From 10 crystals that contain cadmium, a crystal is to be identified whose volume per atom is 21.871 Å³, within 0.500 Å³. The volume per atom is obtained one candidate at a time from PET-OMat-S calculations in UPET. The mean atomic mass is known for every candidate and is given in the following table.

| candidate | mean atomic mass (u) |
|---|---|
| La2CdPb (Amm2) | 149.36 |
| Rb5Cd2As3 (I4/mmm) | 87.69 |
| CdZnS2 (R3m) | 60.48 |
| Sc2CdTe4 (I-4) | 101.82 |
| LiCdSb (P6_3mc) | 80.37 |
| Be2Cd3TeS4 (I-4m2) | 61.11 |
| HfCdO3 (Pnma) | 67.78 |
| CdPbSe2 (P4/mmm) | 119.39 |
| Mg7CdSi4 (P-43m) | 32.91 |
| Mg3CdTe4 (P-43m) | 86.97 |

Among crystals that contain cadmium, a higher mean atomic mass has in earlier results mostly gone with a larger volume per atom, and the search is guided accordingly.

The search begins with La2CdPb. Its volume per atom is calculated to be 33.324 Å³. Since the value is too high, a candidate with a lower mean atomic mass is chosen, namely Sc2CdTe4 (101.82 u). The calculation gives 38.054 Å³. The rule of thumb fails for Sc2CdTe4, whose result moved away from the target. The mean atomic mass is thus not decisive on its own, and further candidates are calculated. As the value exceeds the target, the next candidate should have a lower mean atomic mass. This is Mg7CdSi4, at 32.91 u, which gives 21.557 Å³. The result matches the target of 21.871 Å³ within the tolerance, so this crystal is the one looked for, found after three runs.